The search covers 10 crystals that contain tellurium, with a target band gap of 1.0 eV and a tolerance of 0.1 eV. Calculations are made with OFR2 in VASP, one candidate at a time. All structures had been relaxed with HSE06 before the values were calculated. Each candidate is listed below together with its known mean atomic mass.

```
candidate,structure,mean atomic mass (u)
Ga2Te2Se,Cc,94.72
Ga2TeSe2,P1,85.00
ZnTe,wurtzite,96.49
Zn6Te5S,P31m,88.53
Ga2Te3,Cc,104.45
Zn3TeS2,Cmc2_1,64.64
AlGa3Ag4Te8,C2,105.53
Zn6TeS5,P31m,56.68
Ga4Te5Se,P1,99.59
ZnCu2SiTe4,I-42m,91.37
```

In choosing among the candidates, use is made of the observation that, for crystals that contain tellurium, a higher mean atomic mass mostly goes with a smaller band gap.

A band gap of 1.4 eV is obtained for Ga2Te2Se, the first candidate. The result is too high. AlGa3Ag4Te8, whose mean atomic mass is higher at 105.53 u, follows and gives 0.6 eV. A straight line through the last two points meets the target at a mean atomic mass of about 100.12 u. The nearest remaining crystal is Ga4Te5Se (99.59 u), which gives 1.0 eV. The crystal sought is thus identified after three runs.